### Searching point defects in crystals that contain gallium for a chosen substitution energy

Which of 11 point defects in crystals that contain gallium has a substitution energy of 3.0 eV, within 0.1 eV? We calculate the substitution energy of one candidate at a time with PET-OMat-S in UPET.

From earlier calculations, the change in volume per atom of each candidate is known. The values are as follows.

| candidate | crystal structure | defect | change in volume (%) |
|---|---|---|---|
| GaAlSb2 | R3m | Sn-doped, cell of 28 atoms | 1.9 |
| Ga2InN3 | P3m1 | Ge-doped, cell of 36 atoms | 0.0 |
| GaIn2Sb2As | P3m1 | Al-doped, cell of 24 atoms | −1.9 |
| Ga3SbAs2 | P3m1 | Ge-doped, cell of 24 atoms | −2.2 |
| Al3Ga3PN5 | P3m1 | Ge-doped, cell of 36 atoms | 1.1 |
| Ga2CdGeN4 | I-4 | In-doped, +1.5% biaxial strain in the (001) plane, cell of 32 atoms | 0.1 |
| AlGaIn2O6 | R3 | Pb-doped, cell of 40 atoms | 6.3 |
| Al2Ga5As6P | R3m | Te-doped, cell of 42 atoms | 1.6 |
| GaInN2 | I-42d | Pb-doped, cell of 32 atoms | 3.2 |
| Al3GaSb2AsP | Pm | Sn-doped, cell of 32 atoms | 0.2 |
| ZnGaAu | P-62m | Cu-doped, cell of 27 atoms | −1.8 |

Among point defects in crystals that contain gallium, a larger change in volume per atom mostly goes with a higher substitution energy, according to earlier results. The search uses this to pick its next candidate.

First up is Sn-doped Al3GaSb2AsP, yielding 1.0 eV. Since the value lies below the target, we choose Sn-doped GaAlSb2 for its larger change in volume per atom, 1.9 %. Its result is 0.6 eV. Against expectation, Sn-doped GaAlSb2 takes the result further from the target. The change in volume per atom clearly does not settle everything, and the search goes on. Since the value lies below the target, we choose Pb-doped AlGaIn2O6 for its larger change in volume per atom, 6.3 %. Its result is 6.4 eV. The last two results, joined by a straight line, suggest a change in volume per atom of about 3.7 %. Among those left, Pb-doped GaInN2 (3.2 %) fits best. Its result is 3.1 eV. Pb-doped GaInN2 gives 3.1 eV, close enough to 3.0 eV, so we stop here.